Screening crystals that contain sodium for a target volume per atom

I ask which of 17 crystals that contain sodium has a volume per atom of 19.8 Å³, within 0.7 Å³, and calculate the volume per atom for one candidate at a time with LDA in VASP 6.6.1.

Known beforehand is the mean atomic mass of each candidate. It is listed here.

```
candidate                  mean atomic mass (u)
NaLi2Bi (Heusler)                         61.46
Na2MgZn (P6_3/mmc)                        33.92
Na3Pb2 (C2/m)                             96.67
NaCaHfNbO6 (F-43m)                        43.05
NaICl2 (R-3m)                             55.20
RbNaPb2Cl6 (P4/mmm)                       73.56
NaLiTa2O6 (Cmmm)                          48.78
Na3InSe2 (Pmmm)                           56.96
Na2SO4 (Fddd)                             20.29
KNaTaNbO6 (R3)                            43.19
NaMoN3 (cubic perovskite)                 32.19
NaLaZr2O6 (P4/mmm)                        44.03
Na2S (antifluorite)                       26.01
Na2NiAs2 (Cmcm)                           50.90
Cs2NaBiF6 (Fm-3m)                         61.18
NaBiSe2 (I4_1/amd)                        97.48
Na3ClO (Pm-3m)                            24.08
```

Among crystals that contain sodium, a higher mean atomic mass has mostly gone with a larger volume per atom in earlier results. I let this guide which candidate to try. The first candidate is Cs2NaBiF6, and its volume per atom comes out as 17.8 Å³. Too low. I therefore pick NaLi2Bi, whose mean atomic mass is higher at 61.46 u, and obtain 19.6 Å³. This is the crystal I was looking for.